Among 11 crystals of space group F-43m, which one reaches a maximum zone-centre phonon frequency without LO shift of 353.5 cm⁻¹ within 50.0 cm⁻¹? The maximum zone-centre phonon frequency without LO shift is calculated for a single candidate at a time, using PET-OMat-S in UPET.

For each candidate, the volume per atom is available from previous calculations and is listed below.

```
candidate  volume per atom (Å³)
HfCoNiRu                   14.2
MgTiTlAg                   19.7
CaTiCuH6                   11.0
CoNiCuRu                   12.0
TiRh4W                     15.2
TaReW2                     16.3
MnNiRhSi                   12.5
BaTiCuH6                   12.7
AlGaRu4O8                  11.0
InAuPdSb                   20.9
SrTiCuH6                   11.7
```

Among crystals of space group F-43m, a larger volume per atom has mostly gone together with a lower maximum zone-centre phonon frequency without LO shift in earlier results. This helps us decide which candidate to try.

Our first choice is BaTiCuH6. Its maximum zone-centre phonon frequency without LO shift is 1277.4 cm⁻¹. To bring the result down, we choose TaReW2, whose volume per atom is larger at 16.3 Å³. The calculation gives 181.9 cm⁻¹. Drawing a straight line through the last two points, we expect the target at a volume per atom of roughly 15.7 Å³. TiRh4W, with 15.2 Å³, is nearest among those left. Its result is 365.4 cm⁻¹. Its value matches the target of 353.5 cm⁻¹ within the tolerance, so this is the crystal the search was meant to find.